The goal is a volume per atom of 11.98 Å³ for Ta2Co5Ir (Amm2), give or take 0.02 Å³. The question is what biaxial strain in the (010) plane gets there. We use PBEsol calculations in VASP to find out. Runs were possible at a fixed set of settings only. These were -3.6, -2.4, -1.2 and 0 %.

A first calculation at -3.6 % gives 11.73 Å³. The search tries -2.4 % next and gets 11.84 Å³. The reason for this choice is simple. The value was too low, and stretching a crystal usually gives it more volume. Draw a straight line through the last two points. It reaches the target near -0.9 %. At -1.2 %, the nearest option, the result is 11.99 Å³. The value is within the tolerance. No further runs are needed.